### NaTlO (P6_3mc): the mean nearest-neighbour distance as a function of the biaxial strain in the (0001) plane

This search looks for the biaxial strain in the (0001) plane at which the mean nearest-neighbour distance of NaTlO (P6_3mc) equals 2.3433 Å, with a tolerance of 0.0008 Å. The calculations are done with PBEsol in VASP 6.6.1. Calculations are available only at -0.5, 0, +0.5 and +1 %.

Starting at +0.5 %, the calculation returns 2.3541 Å. The current result is too high, and stretching a crystal usually moves its atoms apart. This points to 0 % as the next setting. The run there gives 2.3489 Å. A linear estimate from the last two results puts the target near -0.54 %. The closest setting available, -0.5 %, gives 2.3438 Å. The target was 2.3433 Å. This result is within the tolerance, so no further run is needed.